Goal: find the biaxial strain in the (001) plane at which CsSnBrCl2 (P4/mmm) has a minimum direct gap of 1.07 eV, give or take 0.02 eV. Method: HSE06@PBE in GPAW. Structures: relaxed earlier with r2SCAN, then used as they were. The settings we could run are 0, +1, +2 and +3 %. Nothing in between was computed.

Starting at +2 % gives 1.36 eV.

Above target. To see which way to go, the next run is at 0 %, with 1.06 eV.

Good enough. The search ends here, after two runs in total.

If one wanted exactly 1.07 eV, interpolation points to about +0.07 %.